InN (wurtzite): share of N replaced by O required for a given lattice parameter c

The aim was to find the share of N replaced by O at which the lattice parameter c of InN (wurtzite) reached 5.726 Å, within 0.003 Å. This was determined by calculations with r2SCAN in VASP. The available settings were limited to 0, 5.56, 12.5 and 25 %, and no runs were made at other values.

At 25 %, the starting point, the result was 5.784 Å.

At the outermost setting, the first run had returned a value above the target. The search continued on the one remaining side with 12.5 %, which gave 5.770 Å.

The change was in the right direction but too small. A run further along, at 5.56 %, gave 5.745 Å.

The straight line through the two most recent results crossed the target near 0.3 %. At 0 %, the nearest available setting, the result was 5.728 Å.

This was within the tolerance, and the search ended.